# Searching crystals that contain aluminium for a crystal with a given extinction coefficient at 589 nm

Which of 12 crystals that contain aluminium has an extinction coefficient at 589 nm of 0.636, within 0.100? We calculate the extinction coefficient at 589 nm one candidate at a time with PBEsol in GPAW 26.7.0.

The candidates and their band gaps, known from earlier calculations, appear in the table.

```
candidate,structure,band gap (eV)
Hf3NbAl12,Im-3m,0.0
AlCuSe2,R3m,0.0
Ti3NbAl12,Im-3m,0.0
AlGa2Ag3S6,P31c,1.0
AlGaAu2Se4,I-4,0.0
Al2AsN,Cm,1.3
AlAgSe2,I-42d,1.1
Al3GaTe2Se2S2,P1,1.7
Al3B3SbP2N3,P31m,0.5
LaAlO3,cubic perovskite,3.4
TiAlCu6,Pmm2,0.0
AlAgSe2,Amm2,0.0
```

For crystals that contain aluminium, earlier results show that the extinction coefficient at 589 nm mostly falls as the band gap rises, with a larger band gap giving a lower extinction coefficient at 589 nm. This steers the search.

For LaAlO3, the first candidate, we get 0.000.

The last value lies below the target, so the next candidate needs a smaller band gap. We choose Al3GaTe2Se2S2 (1.7 eV), which gives 0.091.

We are below the target and move to a smaller band gap: Al2AsN, at 1.3 eV, yields 0.164.

Too low. We therefore turn to AlGa2Ag3S6, whose band gap is smaller at 1.0 eV, and obtain 0.568.

This crystal is the one the search looks for, so it ends here.